# Searching among crystals that contain germanium for a target effective electron mass

Out of 10 crystals that contain germanium, we wanted the one whose effective electron mass is 0.64 mₑ, give or take 0.03 mₑ. Each candidate was calculated in turn with PBE+U, using SIESTA. Previous calculations provide the band gap of all candidates, as follows:

```
candidate         structure  band gap (eV)
TiGe2O6                  C2            3.7
HfGeO4                 Cmmm            1.2
GeSnO4                F-43m            1.1
ZrGeO4                I-4m2            2.5
TiGeO3     cubic perovskite            1.9
ZrGe2S2O4                P1            2.0
ZrGeO4                 Cmmm            1.0
GeCO4                 F-43m            2.5
Si2GeSnO8              Immm            1.6
SiGeO4                F-43m            3.6
```

For crystals that contain germanium, earlier results suggest a trend: the band gap and the effective electron mass tend to rise together, so those with a larger band gap mostly have a larger effective electron mass. This guides which one to pick.

I started with Si2GeSnO8, which gives 0.26 mₑ.

Since the value falls short, the next candidate is ZrGeO4 (I-4m2), whose band gap of 2.5 eV is larger. The result is 0.63 mₑ.

This is close enough to the target of 0.64 mₑ, so the search ends here, after two runs.